Which of 8 crystals of space group P4/mmm has a longitudinal speed of sound of 5.650 km/s, within 0.060 km/s? We calculate the longitudinal speed of sound of one candidate at a time with SevenNet-l3i5 in SevenNet.

The search can draw on the mean atomic mass, known for all candidates and listed below.

```
candidate   mean atomic mass (u)
KLaZr2O6                    45.6
BaSr2Hf3O9                  66.1
Ba2TiTaO6                   59.9
ScAlP2                      33.5
Fe5Co4Pt                    71.0
ScAlSb2                     78.9
ZrHfGe2O6                   51.1
ScAlAs2                     55.4
```

Earlier data on crystals of space group P4/mmm suggest that the mean atomic mass and the longitudinal speed of sound move apart: a higher mean atomic mass mostly comes with a lower longitudinal speed of sound. The choice of candidates follows this. The first candidate is KLaZr2O6, and its longitudinal speed of sound comes out at 7.040 km/s. Since the value lies above the target, we choose BaSr2Hf3O9 for its higher mean atomic mass, 66.1 u. Its result is 6.174 km/s. A straight line through the last two results puts the target at a mean atomic mass of about 78.5 u. Of the remaining candidates, ScAlSb2 comes nearest with 78.9 u, and it gives 3.811 km/s. A linear estimate from the last two results points to a mean atomic mass near 68.9 u. The closest candidate left is Fe5Co4Pt, at 71.0 u, which yields 5.526 km/s. Here the trail runs out. To reach 5.650 km/s, the crystal should have a mean atomic mass between 66.1 u and 71.0 u, judging by the results so far and the rule that steers the search. None of the remaining candidates lies in that range. The nearest result comes from Fe5Co4Pt, which reaches 5.526 km/s.